Target: an electron affinity of 3.78 eV, within 0.05 eV, among 11 films that contain gallium. Each candidate is calculated in turn with PBE+D3(BJ) in CP2K 2026.2. All geometries come from an earlier relaxation with PBEsol.

The table below lists the band gap of each candidate, taken from earlier calculations.

| candidate | crystal structure | film | band gap (eV) |
|---|---|---|---|
| AlGa3In2N6(10-10) | P31m | 4.9 Å | 0.8 |
| Al2Ga2SbAs3(11-20) | R3m | 10.2 Å | 0.5 |
| Ga3NO3(0001) | P6_3/m | 7.8 Å | 0.8 |
| GaInSbP(11-20) | R3m | 4.2 Å | 1.5 |
| Ga2InAs3(110) | Cmc2_1 | 12.0 Å | 1.0 |
| AlGa4P5(100) | I-4m2 | 3.9 Å | 1.9 |
| Al2GaInN4(010) | Cm | 6.4 Å | 1.7 |
| GaAuO3(010) | Cc | 12.5 Å | 1.4 |
| AlGa4AsP4(100) | Imm2 | 5.8 Å | 0.3 |
| LiGaS2(100) | Pna2_1 | 9.8 Å | 2.4 |
| Al2Ga2InSb5(11-20) | R3m | 4.4 Å | 1.2 |

As earlier results for films that contain gallium show, a larger band gap usually means a smaller electron affinity. Candidates are chosen with this in mind.

AlGa3In2N6(10-10) was calculated first and gives 4.37 eV.

Too high. Moving to a larger band gap, the next candidate is GaAuO3(010) (1.4 eV), which gives 4.99 eV.

GaAuO3(010) goes against the rule of thumb, showing that band gap does not fully determine the result. Further candidates follow. With the result too high, the search moves to LiGaS2(100), whose band gap is 2.4 eV, a larger value. It yields 3.64 eV.

That is too low, so a crystal with a smaller band gap is next: AlGa4P5(100), with a band gap of 1.9 eV. It gives 3.75 eV.

Target of 3.78 eV met. This crystal is the one the search was after.